## Target mean nearest-neighbour distance for TaW (Cmmm): search over thickness of a film with (010) faces

For TaW (Cmmm), the thickness of a film with (010) faces giving a mean nearest-neighbour distance of 2.7442 Å within 0.0040 Å is located by calculations with PET-OMAD-S in UPET. Runs can be performed at 4.6, 9.2, 13.8 and 18.5 Å, and at no other setting.

A first calculation at 13.8 Å gives 2.7337 Å. The result falls short of the target. To establish the direction, a second run is made at 9.2 Å. It gives 2.7106 Å. Since the result moved away from the target, the next setting, 18.5 Å, lies on the other side. It gives 2.7443 Å. This is within the tolerance, and the search was stopped after three runs.